Screening crystals of three elements for a target elastic constant C11

We want to find, among 16 crystals of three elements, one whose elastic constant C11 is 110.4 GPa to within 4.0 GPa. Each candidate is calculated in turn with Stillinger-Weber in LAMMPS 22 Jul 2025.

From previous calculations we already know the mean nearest-neighbour distance of each candidate. These values are listed here.

| candidate | structure | mean nearest-neighbour distance (Å) |
|---|---|---|
| Zn2TeS | R3m | 2.4401 |
| Cd3SeS2 | P3m1 | 2.5390 |
| Zn6SeS5 | P-4m2 | 2.3563 |
| Zn5Te3S2 | R3m | 2.4740 |
| Zn4TeS3 | P3m1 | 2.3829 |
| ZnHg4Se5 | R3m | 2.5719 |
| Zn5Se4S | I-4m2 | 2.4275 |
| ZnCdTe2 | P-4m2 | 2.6936 |
| Zn3Cd2Te5 | R3m | 2.6694 |
| HgZnTe2 | P-4m2 | 2.6894 |
| ZnCd6S7 | I-4m2 | 2.4899 |
| Cd2HgTe3 | P3m1 | 2.8010 |
| Zn6TeSe5 | R3 | 2.4757 |
| Zn8TeSe7 | R3m | 2.4642 |
| Hg5Te4Se | I-4 | 2.7205 |
| Zn3TeS2 | I-4m2 | 2.4202 |

Among crystals of three elements, a larger mean nearest-neighbour distance has mostly gone together with a lower elastic constant C11 in earlier results. We use this to choose the next candidate.

For Zn6TeSe5, the first candidate, the calculation yields 115.1 GPa.

The target lies below this value. The next crystal should have a larger mean nearest-neighbour distance, and ZnCd6S7, at 2.4899 Å, is chosen. Its result is 124.3 GPa.

Contrary to the rule of thumb, ZnCd6S7 takes us further from the target, which shows that the mean nearest-neighbour distance alone does not decide the outcome. We carry on from here. Because the result is too high, we choose Cd3SeS2 next, whose mean nearest-neighbour distance of 2.5390 Å is larger. Its value is 111.5 GPa.

That matches the target of 110.4 GPa closely enough, and this crystal is the one the search was after.